To identify the strain along [1-100] under uniaxial stress giving a density of 6.001 g/cm³ (tolerance 0.010 g/cm³) for ZnSiN2 (R-3m), we performed PBEsol calculations in VASP at several settings. Runs are available at -3, -1.5, 0, +1.5 and +3 % and at no other settings.

Starting at 0 %, we obtain 5.893 g/cm³.

Given that stretching a crystal usually lowers its density, and that the value found so far is too low, the search continues at -3 %. The result there is 5.998 g/cm³. This lies within the tolerance, and the search ends here.